From 13 crystals that contain germanium, a crystal with a minimum direct gap of 3.07 eV, within 0.10 eV, is to be found. Candidates are calculated singly with r2SCAN in VASP 6.6.1. Relaxation of the crystal structures had been carried out with PBEsol in advance. For each candidate, the known mean atomic mass is given in the following table.

\begin{tabular}{lrr}
\hline
candidate & structure & mean atomic mass (u) \\
\hline
Sc2GeS4 & I-4m2 & 41.54 \\
Si13Ge & Cm & 31.27 \\
Si11Ge & P3m1 & 31.80 \\
Mg4HfGeO8 & P3m1 & 34.02 \\
SiGeSnN4 & Pm & 39.35 \\
SiGe9 & I-4m2 & 68.18 \\
TiGeO4 & I4\_1/a & 30.75 \\
SiGe2SnO8 & P2/m & 35.00 \\
Zr2GePbO6 & P4/mmm & 55.83 \\
ZnCu2GeSe4 & I-4 & 72.62 \\
Si3Ge7 & Imm2 & 59.27 \\
BaSrGe2O6 & P4/mmm & 46.62 \\
Hf3GeO8 & Pmm2 & 61.34 \\
\hline
\end{tabular}

Among crystals that contain germanium, a higher mean atomic mass has mostly been found together with a smaller minimum direct gap in earlier calculations, and the search is guided accordingly.

SiGe2SnO8 is calculated first, giving 2.47 eV.

The result is too low. TiGeO4, whose mean atomic mass is lower at 30.75 u, follows and gives 3.04 eV.

This crystal is therefore the one that was sought, and the search ends.